At which strain along [010] under uniaxial stress does YAl2N3 (Cmc2_1) attain a minimum direct gap of 2.41 eV (tolerance 0.01 eV)? This is addressed with PBEsol calculations performed in Quantum ESPRESSO 7.5. Calculations are available only at the following settings: -2, -1, 0, +1 and +2 %.

Starting at -1 %, the calculation returns 2.38 eV. The value falls short of the target, and the direction of change is not yet known. A run at 0 % gives 2.36 eV. The linear estimate is -2.5 %. The nearest setting, -2 %, is calculated next and gives 2.41 eV. This lies within the tolerance, and the search ends.